The aim was to find the biaxial strain in its plane at which the film height of Bi2Te2S (single layer) reached 6.94 Å, within 0.01 Å. Calculations with PBE in GPAW were used. Runs were possible only at 0, +1, +2 and +4 %.

The first run, at 0 %, gave 7.09 Å. Since the opening run sat at the edge of the available settings and came out too high, only one direction was left to search. +1 % followed and returned 7.01 Å.

From a straight line through the last two points, the target lay at about +1.9 %. A run at the nearest available setting, +2 %, returned 6.94 Å. As this lay within the tolerance, the search stopped here, having used three runs.